Which of 16 crystals that contain zinc has a volume per atom of 15.3 Å³, within 0.7 Å³? The volume per atom is calculated for one candidate at a time with r2SCAN+rVV10 in the unnamed code.

The following table lists the known mean atomic mass of every candidate.

| candidate | structure | mean atomic mass (u) |
|---|---|---|
| ZnPb3O4 | P4/mmm | 93.9 |
| ZnHgSeS | P3m1 | 94.3 |
| Zn2NiO3 | P-3m1 | 39.6 |
| ZnO | P4_2/mnm | 40.7 |
| TiZn2SnO6 | R3 | 39.3 |
| ZnPbSe2 | P6_3mc | 107.6 |
| Zn4Cu4AsP3 | P-43m | 57.0 |
| Zn2HgSe3 | P1 | 94.7 |
| CaZnSn2O4 | P4mm | 50.9 |
| ZnCl2 | R-3m | 45.4 |
| Mg3ZnO4 | R-3m | 25.3 |
| ZnSnO2 | P4/nmm | 54.0 |
| ZnGeN2 | P-6m2 | 41.5 |
| MgZnS2 | P3m1 | 38.5 |
| ZnSiSb2 | R3m | 84.2 |
| ZnIn2SnO6 | R3 | 51.0 |

Earlier results for crystals that contain zinc show that those with a higher mean atomic mass mostly also have a larger volume per atom. This guides the choice of candidates.

A first calculation, for ZnGeN2, yields a volume per atom of 12.7 Å³. Since the result is too low, the next candidate has a higher mean atomic mass. ZnSnO2, with 54.0 u, gives 14.4 Å³. Linear estimate from the last two results: a mean atomic mass of about 60.6 u. Nearest among those left is Zn4Cu4AsP3 with 57.0 u. Its result is 15.1 Å³. The target of 15.3 Å³ is met within the tolerance by this crystal, and no further candidates are needed.